Target: an effective electron mass of 0.32 mₑ, within 0.05 mₑ. Candidates: 14 crystals that contain lanthanum. Each is calculated in turn with SCAN, using VASP. Before these calculations, each structure was relaxed with PBEsol.

The band gap of each candidate is known from earlier calculations and listed below.

```
candidate   structure  band gap (eV)
La2ScAlO6       Fm-3m           3.71
KLaZr2O6       P4/mmm           3.60
CsLaAu4O8         I-4           1.81
La2Zr2O7        Fd-3m           4.42
La2PbS4         I-42d           2.48
LaScCdO4         I4mm           1.23
La4Zr3O12         R-3           4.48
LaYAl2O6        I-42m           4.22
KLaO2        P6_3/mmc           1.54
LaNbPb2O6       Fm-3m           1.90
LaYSe3           P3m1           1.98
La3YSc4O12      Im-3m           3.12
LaYTe3           P3m1           1.00
RbLaHf2S6      P4/mmm           0.71
```

Guide: among crystals that contain lanthanum, earlier results link a larger band gap with a larger effective electron mass in most cases. For La2PbS4, the first candidate, the effective electron mass is 0.50 mₑ. Too high, so next a crystal with a smaller band gap: LaYSe3, at 1.98 eV. It gives 0.56 mₑ. Against the rule of thumb, the result for LaYSe3 lies further from the target. Band gap alone does not decide the outcome, and the search goes on. Since the value is too high, the next candidate has a smaller band gap: LaScCdO4, with 1.23 eV. Result: 0.68 mₑ. Here the rule of thumb fails: LaScCdO4 moved the result away from the target. Band gap is not the whole story. The search goes on. To lower the result, the next crystal has a smaller band gap: RbLaHf2S6, 0.71 eV, giving 0.28 mₑ. With this result the target 0.32 mₑ is met, and this crystal is the answer.